For CdTe (zinc blende), the share of Te replaced by S is varied until the longitudinal speed of sound is within 0.030 km/s of 3.186 km/s. The runs use PBE in VASP. Only the following settings can be computed: 0, 25, 50, 75 and 100 %.

The search begins at 50 %, which gives 3.472 km/s. A second run at 25 % is needed to establish the direction, since the first value is too high. It gives 3.260 km/s.

The change was in the right direction but too small. A run further on, at 0 %, gives 3.110 km/s. The search ends without a setting inside the tolerance. Of the two neighbours 0 % and 25 %, which bracket 3.186 km/s, the closer result comes from 25 %, with 3.260 km/s. Interpolating linearly between them gives about 13 %.